Among 11 crystals of space group P2/m, the goal is a density of 2.29 g/cm³, within 0.20 g/cm³. Candidates are calculated individually with PBEsol using VASP.

As a guide, the mean atomic mass of all candidates is listed here.

| candidate | mean atomic mass (u) |
|---|---|
| NaMgHCl2 | 23.8 |
| Fe4Ni5Pt | 71.2 |
| W2Si3Ge | 87.4 |
| CoPd2Pt | 116.7 |
| Au3PdSn4 | 146.5 |
| Al6CoCu4Ir | 55.6 |
| FeCoSn2 | 88.0 |
| Hf2TiC3 | 73.5 |
| TiTa2NbB4 | 68.2 |
| PdPtSe4 | 102.9 |
| Cd2FeAgO4 | 56.6 |

For crystals of space group P2/m, earlier results show that those with a higher mean atomic mass mostly have a higher density. That helps decide which candidate to try next. First up is TiTa2NbB4, and its density is 9.64 g/cm³. The value is above the target. A crystal with a lower mean atomic mass is needed, so I took NaMgHCl2 (mean atomic mass of 23.8 u), and it gives 2.21 g/cm³. That is within tolerance, so this crystal is the answer to the search.